I looked for the share of Mo replaced by V that gives Mo (bcc) a Poisson's ratio of 0.3471, allowing 0.0020 either way. The calculations use PET-OMAD-S in UPET 0.3.1. The available runs cover 0, 25, 50 and 75 % and nothing in between.

The first run, at 50 %, gives 0.3903. That is too high, and one run does not tell me which way to go, so I try 0 % next. It gives 0.3405. The runs at 0 % and 50 % bracket the target. Next is 25 %, between the two: 0.3459. That is close enough, so no further runs were needed. By interpolation between runs, the value would be exactly 0.3471 at about 25.7 %.